Finding the biaxial strain in the (0001) plane at which InSe (P-6m2) has the desired band gap

The aim is to find the biaxial strain in the (0001) plane at which the band gap of InSe (P-6m2) comes to 0.138 eV, within 0.060 eV. Calculations with PBE+D3(BJ) in VASP are used for this. Runs may be made at -2, -1, 0 and +2 %. No other settings are possible.

The search begins at 0 %, with a result of 0.310 eV. Too high. With one run only, the direction is unclear, and a second run at +2 % is made. It yields 0.000 eV. Result: no setting found. The target (0.138 eV) lies between the values from 0 % and +2 %, two neighbouring settings, and both miss the tolerance. The closest value is 0.000 eV, from +2 %. A linear estimate between them gives about +1.1 %.